## Crystals that contain zinc: finding a crystal by its band gap

Among 14 crystals that contain zinc, find one with a band gap of 3.296 eV to within 0.090 eV. Each candidate needs its own PW91 calculation in FLEUR MaX-R8.1. The calculations used structures already relaxed with a different method, PBEsol.

The mean atomic mass is already known for every candidate. It is listed below.

| candidate | structure | mean atomic mass (u) |
|---|---|---|
| ScZnAlO4 | R3m | 28.8 |
| Zn4Se3S | P-43m | 66.3 |
| Zn3Cd3Se5S | P3m1 | 80.0 |
| Mg4ZnCdO6 | P-3m1 | 30.9 |
| ZnBeSe2 | R3m | 58.1 |
| ZnPd | R-3m | 85.9 |
| La2ZnNiSb4 | P-4m2 | 111.1 |
| MgZn2CdO4 | P3m1 | 41.4 |
| ZnNi | CsCl type | 62.0 |
| TiZn2 | I4/mmm | 59.5 |
| ZnAg3 | Cu3Au type | 97.2 |
| ZnRh2O4 | spinel | 47.9 |
| ZnTe | wurtzite | 96.5 |
| VZn6Mo | P4/mmm | 67.4 |

We use a rule from earlier results for crystals that contain zinc. A higher mean atomic mass usually comes with a smaller band gap. This guides the choice. Our first choice is MgZn2CdO4. The calculation gives 0.505 eV. A lower mean atomic mass should bring the value up. So we try ScZnAlO4, at 28.8 u. The result is 3.338 eV. So this crystal is the one sought. We stop here.